### Tuning the minimum direct gap of Si2N2O (Cmc2_1) by strain along [100] under uniaxial stress

At which strain along [100] under uniaxial stress does the minimum direct gap of Si2N2O (Cmc2_1) come to 5.131 eV, within 0.020 eV? I settle this with LDA calculations in VASP. The protocol allows runs at -2.4, -1.2, 0, +1.2 and +2.4 % and at no other settings.

The first run, at 0 %, gives 4.953 eV. With the value below the target and only one run done, I probe at +2.4 %. The result is 4.726 eV. The linear estimate from the last two runs is about −1.9 %. The closest setting is −2.4 %. It gives 5.121 eV. The result lies within the tolerance. I end the search after three runs.